Finding a crystal with a given density among crystals of space group Cm

We want a crystal with a density of 3.4 g/cm³, to within 0.2 g/cm³, from a list of 14 crystals of space group Cm. The calculations, with MACE-MPA-0 in MACE, go one candidate at a time.

We already know the mean atomic mass of all candidates. The table lists it.

```
candidate,mean atomic mass (u)
GaIn3Sb3P,101.3
GePb3C2,119.7
CoNiPbS4,64.7
Al3InAs4,61.9
InB5N6,21.1
LaScTa2O8,56.1
HfTiV2Si8,46.1
WMoAs2P2,81.9
Ga2In4As5P,83.7
AlB5N6,13.8
Li3AlGa2O6,23.6
Si5Ge6Sn,57.9
Hf3W3C5,104.3
ReWP4,82.3
```

Earlier results for crystals of space group Cm show that those with a higher mean atomic mass mostly have a higher density as well. This trend guides the choice among the candidates. The first candidate is LaScTa2O8, whose density comes out at 6.7 g/cm³. This is too high, so the next candidate should have a lower mean atomic mass: Li3AlGa2O6, with 23.6 u. It gives 3.6 g/cm³. The target of 3.4 g/cm³ has now been reached closely enough, and this crystal ends the search after two runs.